Objective: identify which of 11 crystals with the Heusler structure has a shear modulus of 20 GPa, within 2 GPa. The shear modulus is calculated with PBEsol in GPAW, one candidate at a time. Mean nearest-neighbour distance for each candidate, from earlier calculations:

```
candidate  mean nearest-neighbour distance (Å)
LiGa2Au                                   2.73
CsNa2As                                   3.32
CsNa2Bi                                   3.52
AlGaNi2                                   2.49
LiCd2Pt                                   2.79
LiAlAg2                                   2.71
CaCdAu2                                   2.98
Al2NiRu                                   2.53
Mg2AgAu                                   2.83
Ca2LiTl                                   3.30
CsNa2Sb                                   3.46
```

The choice of candidate follows a trend seen in earlier results for crystals with the Heusler structure. There, a larger mean nearest-neighbour distance mostly comes with a lower shear modulus. First run: Al2NiRu, giving 91 GPa. The result is above the target, so the next candidate has a larger mean nearest-neighbour distance: CsNa2Sb, at 3.46 Å. It gives 10 GPa. From a straight line through the two latest results, the target corresponds to a mean nearest-neighbour distance of about 3.35 Å. The next candidate is CsNa2As, at 3.32 Å, with a result of 5 GPa. The value for CsNa2As is further from the target than before, which the rule of thumb does not predict. Other factors besides the mean nearest-neighbour distance apply, and the search proceeds. Since the value falls short of the target, CaCdAu2 is chosen next for its smaller mean nearest-neighbour distance of 2.98 Å. Result: 19 GPa. This crystal is the one sought. The search is complete.